## Finding a crystal with the right elastic constant C44 among crystals with the rock-salt structure

Which of 10 crystals with the rock-salt structure has an elastic constant C44 of 16.6 GPa, within 2.0 GPa? We calculate the elastic constant C44 with LDA in CP2K, one candidate at a time. The following table collects the volume per atom of each candidate from earlier calculations.

| candidate | volume per atom (Å³) |
|---|---|
| ScBi | 25.33 |
| NiSe | 14.30 |
| YP | 21.36 |
| LaP | 26.36 |
| ZrAs | 19.31 |
| ScP | 17.63 |
| CuO | 8.92 |
| FeO | 9.21 |
| LaN | 17.99 |
| CdTe | 26.62 |

For crystals with the rock-salt structure, earlier results suggest that a larger volume per atom usually goes with a lower elastic constant C44. This helps us decide which candidate to try.

Starting with ScP, we get an elastic constant C44 of 53.2 GPa.

To bring the value down toward the target, we try LaP, with a larger volume per atom of 26.36 Å³. The result is 34.5 GPa.

We are above the target, so we go to CdTe, whose volume per atom of 26.62 Å³ is larger. This gives 17.1 GPa.

This is within the tolerance of the target, so this crystal is the one we were looking for.